Finding the thickness of a film with (110) faces that brings AlP (zinc blende) to a chosen ionisation energy

This search asks which thickness of a film with (110) faces gives AlP (zinc blende) an ionisation energy of 5.727 eV, to within 0.004 eV. Each step is a PBE calculation in the unnamed plane-wave code. Each candidate setting must come from this list: 3.9, 7.8, 11.7 and 15.6 Å.

The first run, at 7.8 Å, gives 5.783 eV.

That is too high, and one run does not show which way to go, so we try 3.9 Å. It gives 6.053 eV.

The result moved away from the target, so we go the other way, to 15.6 Å, which returns 5.718 eV.

Since the runs at 7.8 Å and 15.6 Å bracket the target, the next one goes to 11.7 Å, which yields 5.729 eV.

This one is within the tolerance, and the search finishes.